To find a crystal among 11 crystals that contain niobium whose elastic constant C33 is 456.6 GPa, within 20.0 GPa, we run PET-OMat-S calculations in UPET 0.3.1 for one candidate at a time.

Earlier calculations provide the formation energy of each candidate, and we list these values here.

\begin{tabular}{lr}
\hline
candidate & formation energy (eV/atom) \\
\hline
TaNbW (P3m1) & 0.306 \\
TiNb3N4 (P-6m2) & -1.247 \\
Nb4CrN5 (I4/mmm) & -0.856 \\
Nb4CN2 (I-4m2) & -0.819 \\
TaNbCr2C2 (P3m1) & -0.246 \\
TiNbAl2Cu4 (P4/mmm) & -0.203 \\
NbAlSiC (P-3m1) & -0.003 \\
HfNbGe2 (R-3m) & -0.358 \\
Ta3NbC4 (P4/mmm) & -0.613 \\
Zr2NbC (P6\_3/mmc) & -0.351 \\
Ti3Nb2MoN6 (P4/mmm) & -1.211 \\
\hline
\end{tabular}

Earlier results help here. Among crystals that contain niobium, those whose formation energy is higher mostly have an elastic constant C33 that is lower, and this guides the choice. Starting with Nb4CrN5, we obtain 485.6 GPa. The value lies above the target, so the next candidate should have a higher formation energy. We choose Nb4CN2 (-0.819 eV/atom) and obtain 470.3 GPa. It matches the target of 456.6 GPa, and the search stops with this crystal.